This search looks for the biaxial strain in the (110) plane that gives NaCl (rock salt) a band gap of 5.969 eV. The tolerance is 0.010 eV. Each run uses r2SCAN in VASP 6.6.1. The search is limited to 0, +0.75, +1.5 and +2.25 %. Runs cannot be made at any other setting.

At +1.5 %, the first calculation gives 5.940 eV. That is too low. The direction is not yet known. A second run goes at +2.25 %. It gives 5.867 eV.

The value moved away from the target. So the search turns round, to 0 %. The result is 6.081 eV. The runs at 0 % and +1.5 % lie on either side of the target. The setting +0.75 % lies between them. There the value is 6.012 eV. No available setting reaches 5.969 eV within the tolerance. The target lies between the results of +0.75 % and +1.5 %, which are neighbours. Of these, +1.5 % is closer, at 5.940 eV. The line joining the two results meets the target at about +1.20 %.

The table lists all runs described above. They appear in the order they were made.

| strain (%) | band gap (eV) |
|---|---|
| 1.5 | 5.940 |
| 2.25 | 5.867 |
| 0 | 6.081 |
| 0.75 | 6.012 |